**Search over biaxial strain in the (100) plane for the volume per atom of SiO2 (I-4m2)**

The aim was a volume per atom of 20.843 Å³ for SiO2 (I-4m2), with a tolerance of 0.040 Å³, reached by varying the biaxial strain in the (100) plane. All runs were done in UPET at the PET-OMat-S+D3(BJ) level. Runs were available for -1.5, -0.75, 0, +0.75 and +1.5 %, and only for these.

Starting at 0 %, the calculation returned 21.226 Å³. The result up to this point was too high, and stretching a crystal usually gives it more volume. The search accordingly moved to -1.5 %, where the value was 20.827 Å³. The result lay within the tolerance of the target, so no further runs were made.